Which of 11 crystals of space group P4/mmm that contain platinum has an elastic constant C12 of 75.11 GPa, within 7.00 GPa? We calculate the elastic constant C12 one candidate at a time with PBEsol in VASP 6.6.1. Earlier calculations give the formation energy of each candidate:

```
candidate,formation energy (eV/atom)
InPt2Ir,-0.17
K2PtBr4,-1.23
Ti2PtW,-0.54
NiPt2W,-0.03
AgPt,0.06
PtWMo2,-0.08
TaAlPt2,-0.81
Al4Co2NiPt,-0.71
FeNiPt2,-0.19
NbCo2Pt,-0.40
InAgPt2,-0.32
```

Guided by earlier results for crystals of space group P4/mmm that contain platinum, in which the elastic constant C12 is mostly higher where the formation energy is higher, the search proceeds accordingly.

1. We start with NiPt2W, which gives 266.64 GPa.
2. To lower the result, the search moves to a lower formation energy with TaAlPt2 (−0.81 eV/atom), which gives 192.60 GPa.
3. Too high: the next candidate needs a lower formation energy. K2PtBr4, at −1.23 eV/atom, yields 5.11 GPa.

Within the candidate set, the search yields no hit. The expected formation energy of the wanted crystal, inferred from the results and the guiding rule, lies between −1.23 eV/atom and −0.81 eV/atom. No untried candidate falls in this range. The closest computed value is 5.11 GPa, for K2PtBr4.